The search looks among 14 crystals of space group Pm-3n for one with a mean nearest-neighbour distance of 2.31 Å, within 0.02 Å. Candidates are calculated one by one with MACE-MPA-0 in MACE 0.3.16. For each candidate, the mean atomic mass is known in advance:

| candidate | mean atomic mass (u) |
|---|---|
| SrPt3O4 | 92.11 |
| Fe3Si | 48.91 |
| MnW3 | 151.61 |
| W | 183.84 |
| AgMo3 | 98.93 |
| V3Ni | 52.88 |
| V3Si | 45.23 |
| Nb3Pt | 118.45 |
| Nb3Au | 118.92 |
| ReW3 | 184.43 |
| Nb3Ir | 117.73 |
| V3Ir | 86.26 |
| Zr3Sn | 98.10 |
| Ta3Pd | 162.32 |

Earlier data on crystals of space group Pm-3n show that the mean nearest-neighbour distance is mostly larger where the mean atomic mass is higher. This holds for crystals of space group Pm-3n and directs the search.

First, Ta3Pd is calculated: 2.65 Å. Since the value is above the target, V3Ir is chosen for its lower mean atomic mass of 86.26 u. Its result is 2.45 Å. The target lies below this value, so Fe3Si, at a lower mean atomic mass of 48.91 u, is calculated next: 2.31 Å. This crystal satisfies the target, and no further candidates are needed.